## Finding the strain along [100] under uniaxial stress that gives Ga4As3P (Amm2) a chosen band gap

At which strain along [100] under uniaxial stress does the band gap of Ga4As3P (Amm2) come to 0.23 eV, within 0.01 eV? This is answered with PBE in VASP. The available runs are limited to 0, +1.2, +2.4 and +3.6 %.

The search starts at 0 %. This gives 0.44 eV. Too high a result at the end of the range leaves only one direction open. The first run gave such a result. The next run therefore uses +1.2 %. It yields 0.37 eV.

By a linear estimate from the last two runs, the target lies at about +3.6 %. The next run is at +3.6 %, the closest setting. It gives 0.23 eV. The result is close enough to the target. The search took three runs.